A crystal with a chosen heat capacity at 300 K among crystals of space group I-4m2

Target: a heat capacity at 300 K of 17.01 J/(K·mol of atoms), within 0.20 J/(K·mol of atoms). The candidates are 10 crystals of space group I-4m2. Their heat capacity at 300 K is calculated one by one with PET-OMAD-S in UPET. The table below shows the mean nearest-neighbour distance for each candidate. These values come from earlier calculations.

```
candidate   mean nearest-neighbour distance (Å)
Si5Ge                                    2.3606
Al2InSbAs2                               2.5423
LuScP2O8                                 1.6594
AlB2AsP2                                 2.0783
Cd3Te2S                                  2.6825
Ga2InSb3                                 2.6831
Ga2InP3                                  2.3950
Be2CdS3                                  2.1810
Ga2InAs3                                 2.4922
SiGe5                                    2.4281
```

The candidates are crystals of space group I-4m2. For such crystals of space group I-4m2, earlier results link a larger mean nearest-neighbour distance with a higher heat capacity at 300 K in most cases. The choice relies on this link.

1. The first candidate is AlB2AsP2. Its heat capacity at 300 K comes out at 18.26 J/(K·mol of atoms).
2. The result is above the target. So a crystal with a smaller mean nearest-neighbour distance comes next: LuScP2O8, at 1.6594 Å. It yields 17.13 J/(K·mol of atoms).

The match is found. The search ends here, after two runs.